A target band gap among crystals of space group R-3m

The question now is which of 11 crystals of space group R-3m has a band gap of 6.1 eV, to within 0.2 eV. I calculate the band gap with vdW-DF-cx in Quantum ESPRESSO, one candidate at a time. Before these calculations, the structures had been relaxed with another method, namely PBE. I already know the mean atomic mass of all candidates. Here it is:

| candidate | mean atomic mass (u) |
|---|---|
| Sc2In3N5 | 50 |
| NaLiBi2F12 | 42 |
| NaScF4 | 24 |
| CuMo3 | 88 |
| ZrTaC2 | 74 |
| Al3Cu | 36 |
| Pb2TeSe | 155 |
| NaLiP2F12 | 20 |
| CsNaF2 | 48 |
| ZrTaGe2 | 104 |
| NaLiSb2F12 | 31 |

Within crystals of space group R-3m, earlier results point to a trend: the mean atomic mass and the band gap mostly move in opposite directions. I choose the next candidate with this in mind.

I start with Sc2In3N5, whose band gap comes out at 1.2 eV. Since the value lies below the target, I choose a crystal with a lower mean atomic mass. This is NaScF4 (24 u), which gives 6.1 eV. That is within the tolerance, so this is the crystal I was looking for.